For SnPbSeS (R3m), we seek the pressure giving a lattice parameter c of 20.182 Å, with a tolerance of 0.020 Å, from PBEsol calculations carried out in ABINIT. Calculations are available only at 0, 1, 2 and 3 GPa.

The calculation at 0 GPa, the starting point, gives 20.515 Å. The value so far is too high. Since pressure usually shortens the lattice parameters, the next run used 2 GPa, which gave 20.291 Å. A straight line through the two most recent points meets the target near 3.0 GPa. The run at 3 GPa, the nearest possible setting, yields 20.188 Å. The target of 20.182 Å is thus met within the tolerance, and the search stops here.